### Determination of the biaxial strain in the (0001) plane that yields a target mean nearest-neighbour distance in SiGe7Sn4 (P3m1)

The target is a mean nearest-neighbour distance of 2.547 Å for SiGe7Sn4 (P3m1), within 0.001 Å. The corresponding biaxial strain in the (0001) plane is located by a sequence of GFN1-xTB calculations in tblite. Only the settings -1.6, -0.8, 0, +0.8 and +1.6 % are accessible to the calculations.

At 0 %, the first calculation yields 2.555 Å. The current value is too high. It is known that stretching a crystal usually moves its atoms apart. The search therefore moves to -1.6 %, which yields 2.547 Å. With this result inside the tolerance, the search ends.